The question addressed here is which of 13 crystals of two elements has a maximum zone-centre phonon frequency without LO shift of 595.2 cm⁻¹, within 20.0 cm⁻¹. The maximum zone-centre phonon frequency without LO shift is calculated with PET-OMat-S+D3(BJ) in UPET 0.3.1 for one candidate at a time.

The volume per atom of each candidate, known from earlier calculations, is listed in the following table.

| candidate | structure | volume per atom (Å³) |
|---|---|---|
| CoSi | P2_13 | 10.5 |
| P2Se3 | R-3m | 20.5 |
| MnS2 | P-1 | 15.6 |
| As2Te3 | C2/m | 27.6 |
| In2O3 | R3m | 13.7 |
| Ga2O3 | R3m | 10.5 |
| SiSe2 | P3_121 | 24.5 |
| Al2O3 | R3m | 9.1 |
| HgTe | zinc blende | 35.2 |
| ZnF2 | rutile | 12.0 |
| SiS2 | P3_121 | 20.8 |
| SiS2 | rutile | 16.9 |
| Mg3P2 | P-3m1 | 18.7 |

Earlier results for crystals of two elements show that those with a larger volume per atom mostly have a lower maximum zone-centre phonon frequency without LO shift, and this trend guides the choice of candidates. For the first candidate, HgTe, the result is 112.7 cm⁻¹. This falls short of the target, and the search therefore turns to a crystal with a smaller volume per atom, namely MnS2 (15.6 Å³). Its result is 478.3 cm⁻¹. The last two results, joined by a straight line, point to a volume per atom of about 9.3 Å³. The search therefore continues with Al2O3, whose volume per atom of 9.1 Å³ is the closest among those left, and obtains 857.4 cm⁻¹. A straight line through the last two results puts the target at a volume per atom of about 13.6 Å³. Among the remaining candidates, In2O3 comes nearest, with 13.7 Å³, and it gives 585.5 cm⁻¹. With this result, the crystal in question is identified as the one that was sought, after four runs in total.